### A beginner's guide to choosing among crystals of three elements by elastic constant C13

Which of 15 crystals of three elements has an elastic constant C13 of 98.42 GPa, within 6.00 GPa? We calculate the elastic constant C13 with MACE-MPA-0 in MACE, one candidate at a time.

From earlier calculations, we already know the volume per atom of each candidate. They are listed here.

| candidate | volume per atom (Å³) |
|---|---|
| TlCuTe2 (P-4m2) | 32.50 |
| Mn2GaAu (P4/mmm) | 15.17 |
| Ni4Sb3S5 (R3) | 17.08 |
| TbSnAs (P-6m2) | 24.74 |
| MnCdTe2 (R-3m) | 26.75 |
| ScIn3O6 (R32) | 12.94 |
| Cu6RhIr (P-6m2) | 12.65 |
| SrCrO4 (I4_1/amd) | 16.16 |
| Hg2SeS (R-3m) | 23.26 |
| In2Ni3Cu3 (R-3m) | 13.72 |
| CsPd2O3 (R-3m) | 19.43 |
| Cu3BiTe4 (I-42m) | 29.49 |
| Nb2BAs (P6_3/mmc) | 14.82 |
| Y3In2N5 (R-3m) | 14.07 |
| CrMoC2 (P-3m1) | 9.48 |

Earlier results for crystals of three elements show that those with a larger volume per atom mostly have a lower elastic constant C13. We can use this to guide our choice. Our first calculation is for MnCdTe2, with a result of 37.97 GPa. To bring the value up toward the target, we try CsPd2O3, with a smaller volume per atom of 19.43 Å³. The result is 28.35 GPa. The result for CsPd2O3 moved away from the target, against the rule of thumb. So the volume per atom is not all that counts, and we go on with the search. Since the value falls short, we look for a smaller volume per atom. Cu6RhIr has 12.65 Å³, and its result is 98.52 GPa. This lies within the tolerance, so the search ends with this crystal.